In this section, 14 crystals that contain sulfur were searched for one with a band gap of 1.73 eV to within 0.09 eV. The runs were made one after another with rVV10 in Quantum ESPRESSO 7.5. All structures used here had first been relaxed with r2SCAN. Before the search, the mean atomic mass of every candidate was available. These values are listed in the table that follows.

```
candidate         mean atomic mass (u)
SiGeSe2S2 (C2)                   53.80
Pb4Te3S (C2/m)                  155.46
Na3Y3Se2S4 (P-1)                 51.82
ZnS (wurtzite)                   48.72
Nb2Mo2Se3S3 (Pm)                 71.08
NaYS2 (R-3m)                     44.00
Ta2CS (P6_3/mmc)                101.49
NbMoS3 (P2_1/m)                  57.01
Hg4SeS3 (Pm)                    122.19
NaGaS2 (I-42d)                   39.21
GaAuS2 (I-42d)                   82.70
Ta3CS2 (Amm2)                   103.16
Cd4SeS3 (Pm)                     78.10
Mg2SeS (Pmmn)                    39.91
```

Earlier results for crystals that contain sulfur had shown that those with a higher mean atomic mass mostly had a smaller band gap, and this guided the choice. A first calculation, for Cd4SeS3, gave a band gap of 0.67 eV. This was too low, so a crystal with a lower mean atomic mass was taken next: NaYS2, whose mean atomic mass was 44.00 u. It gave 2.25 eV. A linear estimate from the last two results placed the target near a mean atomic mass of 55.22 u. The closest remaining candidate was SiGeSe2S2, with 53.80 u, which gave 1.74 eV. This result met the target of 1.73 eV within the tolerance, so the crystal sought had been identified after three runs.